At which pressure does the lattice parameter b of MgZr2Hf (Pmm2) reach 5.18 Å, within 0.01 Å? Answered by PBEsol calculations in VASP. Only 0, 2, 4, 6 and 8 GPa are available as settings.

First run at 8 GPa: 5.04 Å.

Pressure usually shortens the lattice parameters. With the value too low, this points to 6 GPa, which gives 5.07 Å.

A straight line through the last two runs reaches the target near -1.3 GPa. The nearest available setting is 0 GPa, which gives 5.18 Å.

That meets the target of 5.18 Å within tolerance after three runs. Search complete.